The aim is to identify, among 10 crystals with the half-Heusler structure that contain antimony, one whose elastic constant C11 equals 142.7 GPa within 7.0 GPa. Each candidate is calculated separately in UPET 0.3.1 using PET-OMAD-S. The following table lists the volume per atom of the candidates, taken from previous calculations.

| candidate | volume per atom (Å³) |
|---|---|
| NbRuSb | 19.122 |
| TaRuSb | 19.136 |
| MgAuSb | 22.385 |
| MgCuSb | 19.482 |
| MgAgSb | 22.565 |
| LuPdSb | 22.312 |
| NbFeSb | 17.048 |
| HfIrSb | 20.568 |
| CaAuSb | 25.104 |
| ZrIrSb | 20.790 |

Among crystals with the half-Heusler structure that contain antimony, earlier results indicate that a larger volume per atom mostly goes with a lower elastic constant C11. The choice of candidates follows this trend. The search begins with TaRuSb, for which the calculated elastic constant C11 is 266.9 GPa. With the value too high, MgAgSb is chosen next for its larger volume per atom of 22.565 Å³. The calculation returns 69.2 GPa. The straight line defined by the last two results meets the target at a volume per atom of approximately 21.290 Å³. The next calculation is therefore for ZrIrSb, whose volume per atom of 20.790 Å³ is the closest available, and it gives 238.6 GPa. A straight line through the last two results puts the target at a volume per atom of about 21.795 Å³. Among the remaining candidates, LuPdSb comes nearest, with 22.312 Å³, and it gives 146.5 GPa. This lies within the tolerance around the target of 142.7 GPa, so this crystal is the one sought. The search required four runs.